The volume per atom of HfTi3O8 (C222) is to be brought to 11.80 Å³, within 0.01 Å³, by adjusting the strain along [010] under uniaxial stress. Each setting is calculated with LDA using VASP. Calculations are available only at the following settings: -1.2, 0, +1.2 and +2.4 %.

The first run, at 0 %, gives 11.69 Å³. It is known that stretching a crystal usually gives it more volume. With the current value too low, the next run therefore uses +1.2 % and returns 11.75 Å³. A straight line through the last two runs reaches the target at about +2.2 %. The nearest available setting is +2.4 %, which gives 11.80 Å³. That is close enough to 11.80 Å³, and no further runs are made. In total three runs were needed.